Question: which of 11 crystals of 5 elements has a formation energy of −1.1410 eV/atom, within 0.1000 eV/atom? The formation energy is calculated one candidate at a time with r2SCAN in the unnamed plane-wave code.

Already available for all candidates is the mean atomic mass:

| candidate | structure | mean atomic mass (u) |
|---|---|---|
| Li2MnFeAs2O8 | Pmc2_1 | 28.75 |
| Zn2AlAgS2O2 | Fmm2 | 45.22 |
| YSc2Al2GaN6 | C2 | 32.21 |
| BaSrZrTiO6 | P4_2/mmc | 46.00 |
| Al2GaSbAsP | P1 | 58.56 |
| Sr2CaMgCu4P4 | C2/m | 51.48 |
| Al2InB3Sb3As3 | Cm | 65.94 |
| HfTiAlCuO6 | R3 | 41.29 |
| BaSrZrPbO6 | Pmm2 | 61.94 |
| CaMg2ZnCd2Se6 | Cm | 71.06 |
| Zr2Hf4Ni3Pt3Ge6 | Pmm2 | 116.31 |

For crystals of 5 elements, earlier results link mean atomic mass and formation energy: where the mean atomic mass is higher, the formation energy is mostly higher as well. This sets the order of the search. Starting with Zr2Hf4Ni3Pt3Ge6: −0.9353 eV/atom. The result is too high. Moving to a lower mean atomic mass, CaMg2ZnCd2Se6 at 71.06 u gives −1.1931 eV/atom. This crystal is the one that was looked for, and the search ends.